### Searching crystals that contain zirconium for a wanted maximum zone-centre phonon frequency without LO shift

Out of 12 crystals that contain zirconium, which one has a maximum zone-centre phonon frequency without LO shift of 749.8 cm⁻¹ (within 20.0 cm⁻¹)? To find out, we calculated the maximum zone-centre phonon frequency without LO shift for the candidates one after the other, using PBEsol in the unnamed code. We start from the volumes per atom of the candidates, which were calculated before:

```
candidate         structure  volume per atom (Å³)
ZrMo2           cubic Laves                 17.79
ZrV2C                  Cmcm                 12.50
ZrCdO3     cubic perovskite                 13.68
ZrMoSi2                R-3m                 16.95
ZrSe                WC type                 19.42
ZrTiSi                  R3m                 18.97
Zr3Ge3N8               R-3m                 11.80
Ca2ZrHfO6            P4/mmm                 13.64
ZrHf2WN4               P3m1                 11.08
ZrTiGe2               P-6m2                 17.43
SrZrC4                 C2/m                 13.71
ZrTiMoN3               I4mm                 10.40
```

Earlier results for crystals that contain zirconium show that those with a larger volume per atom mostly have a lower maximum zone-centre phonon frequency without LO shift. We used this to guide which candidate to try.

For ZrSe, our first candidate, we get a maximum zone-centre phonon frequency without LO shift of 240.4 cm⁻¹. Since this is too low, the next candidate should have a smaller volume per atom. We chose SrZrC4 (13.71 Å³) and got 1613.4 cm⁻¹. A straight line through the last two results puts the target at a volume per atom of about 17.30 Å³. Of the candidates left, ZrTiGe2 comes nearest (17.43 Å³), and it gives 310.8 cm⁻¹. From a straight line through the last two results, the target lies at a volume per atom of about 16.18 Å³. The nearest candidate left is ZrMoSi2, with 16.95 Å³, giving 364.4 cm⁻¹. In the end the search came up empty. To hit 749.8 cm⁻¹, we would need a crystal whose volume per atom is between 13.71 Å³ and 16.95 Å³, going by the trend in our results and the rule we followed. There is no untried candidate in that range, so we stopped after four runs. The closest value we saw was 364.4 cm⁻¹, for ZrMoSi2.